At which biaxial strain in the (001) plane does the volume per atom of SiSn (Imm2) come to 26.9 Å³, within 0.1 Å³? MACE-MPA-0+D3(BJ) calculations in MACE were used to find out. Runs were possible only at -1.2, 0, +1.2 and +2.4 %.

The search started at 0 %, which gave 26.5 Å³.
The last result was too low. The next setting, +2.4 %, was chosen on the side indicated by the fact that stretching a crystal usually gives it more volume. It gave 27.0 Å³.
The target of 26.9 Å³ was met at +2.4 %, with 27.0 Å³, after two runs.